**A search among crystals of space group Pm that contain phosphorus for a given formation energy**

The question is which of 14 crystals of space group Pm that contain phosphorus has a formation energy of -0.400 eV/atom, within 0.010 eV/atom. The formation energy is calculated with PBEsol in Quantum ESPRESSO 7.5, one candidate at a time.

The candidates and their known mean atomic mass are these:

| candidate | mean atomic mass (u) |
|---|---|
| Al6Sb2AsP3 | 47.77 |
| Al5Ga2InAs6P2 | 56.29 |
| Ga6In6SbAs2P9 | 69.07 |
| GaIn2SbAsP | 87.84 |
| Al4Ga4SbP7 | 45.34 |
| Ga2In2SbAsP2 | 78.46 |
| Al2Ga2InP5 | 46.31 |
| AlSb3As3P | 81.00 |
| Ru3W3P2 | 114.58 |
| Ga3In3As4P2 | 76.27 |
| AlIn5As5P | 83.89 |
| In3P2N | 70.07 |
| AlGa2BP3N | 35.52 |
| AlGaInAs2P | 65.39 |

Earlier results for crystals of space group Pm that contain phosphorus show that those with a higher mean atomic mass mostly have a higher formation energy. The choice of candidate follows this rule.

The search starts with Al6Sb2AsP3, which gives -0.351 eV/atom.

Too high. Moving to a lower mean atomic mass, the next candidate is AlGa2BP3N (35.52 u), which gives -0.393 eV/atom.

This crystal is therefore the one sought, found after two runs.